The question is at which biaxial strain in the (110) plane the mean nearest-neighbour distance of GaN (zinc blende) reaches 1.932 Å, within 0.001 Å. Calculations with PBEsol in VASP answer it. Calculations are available only at -1.2, 0, +1.2 and +2.4 %, so the answer must be chosen from these settings.

A first calculation at +2.4 % yields 1.960 Å. Because stretching a crystal usually moves its atoms apart, a value that is too high calls for a move to 0 %. That setting gives 1.947 Å. A further step in the same direction, to −1.2 %, gives 1.932 Å, the last one having fallen short of the target. This meets the target of 1.932 Å within the tolerance, and no further runs are needed.